Finding the share of Hf replaced by W that gives HfO2 (P4_2/nmc) the wanted lattice parameter c

The question for this entry: at which share of Hf replaced by W does the lattice parameter c of HfO2 (P4_2/nmc) reach 5.077 Å, within 0.004 Å? We answer it with PBEsol calculations in the unnamed code. Runs are possible only at 0, 6.25, 12.5 and 25 %.

A first calculation at 12.5 % yields 5.102 Å. That is too high, and a single run does not tell us which way to go, so we make a second run at 25 %. It gives 5.077 Å. The result lies within the tolerance, and we stop the search at this point.